## Strain along [010] under uniaxial stress and the transverse strain of TaNbV2O10 (Pm)

The strain along [010] under uniaxial stress is sought at which the transverse strain of TaNbV2O10 (Pm) comes to 0.7 %, within 0.1 %. The transverse strain is calculated with PBE in VASP. The admissible settings are -2, -1, +1 and +2 %, and no others.

First run, at +1 %: -0.3 %. Result so far: too low. Known relation: a crystal that is stretched in one direction usually shrinks across it. Next setting accordingly: -1 %. Value: 0.3 %. Estimate (straight line, last two runs): -2.3 %. Available setting closest to it: -2 %, with 0.7 %. This is within the tolerance, and the search ends.